Which of 10 crystals of four elements has a minimum direct gap of 1.642 eV, within 0.050 eV? The minimum direct gap is calculated with WC in GPAW, one candidate at a time. All structures were first relaxed with PBEsol. The calculations here used those structures. Each candidate is listed below with its known mean atomic mass.

| candidate | structure | mean atomic mass (u) |
|---|---|---|
| Al2GaAsP2 | I-4m2 | 43.43 |
| AlGaInP3 | P3m1 | 50.74 |
| Sr2NbSbO6 | Pmm2 | 48.59 |
| Ga2InAs2P | I-4m2 | 72.51 |
| Ge2Sn2Te3Se | Cm | 105.56 |
| ZrHfSn2O6 | P4/mmm | 60.31 |
| Ba2NiPtO6 | P3m1 | 62.44 |
| BaSrTi2O6 | Fm-3m | 41.67 |
| La4AlCuO8 | C2/m | 55.30 |
| Ge3TeSeS | P3m1 | 76.09 |

In earlier results for crystals of four elements, the mean atomic mass and the minimum direct gap mostly move in opposite directions. A higher mean atomic mass thus points to a smaller minimum direct gap. This guides the choice. First comes La4AlCuO8. Its result is 0.240 eV. The result is too low. We turn to a lower mean atomic mass and choose BaSrTi2O6 (41.67 u). It yields 1.823 eV. From the last two results, a linear estimate gives a mean atomic mass of about 43.23 u. Among the remaining crystals, Al2GaAsP2 is nearest, at 43.43 u. The calculation gives 1.623 eV. The crystal matches the target within the tolerance. The search ends.